This search covers 9 crystals of space group P-3m1. The target elastic constant C44 is 60.45 GPa, within 2.00 GPa. Candidates are calculated one after the other with r2SCAN in the unnamed plane-wave code.

Earlier calculations give the volume per atom of each candidate. The table lists them.

```
candidate,volume per atom (Å³)
HfNb2CN2,11.3
Mg3As2,21.2
Mg3P2,19.4
Mg3Sb2,26.2
InAuPd2,17.3
Ba3ZrPb2O9,15.4
Y2S3,23.5
SiSn5,32.6
AlCu2Ag,13.9
```

The choice uses a trend seen before in crystals of space group P-3m1. Crystals of this kind with a larger volume per atom mostly have a lower elastic constant C44.

Start with Mg3P2. The run gives 32.51 GPa. The last result is too low, so the search moves to a smaller volume per atom. Ba3ZrPb2O9 (15.4 Å³) gives 84.43 GPa. A straight line through the last two results puts the target at a volume per atom of about 17.2 Å³. Closest among those left is InAuPd2 (17.3 Å³), which gives 53.53 GPa. Result: no match found. The target was 60.45 GPa. The search rule and the completed runs place the expected volume per atom between 15.4 Å³ and 17.3 Å³. None of the remaining candidates falls in that interval. Closest value: 53.53 GPa, for InAuPd2.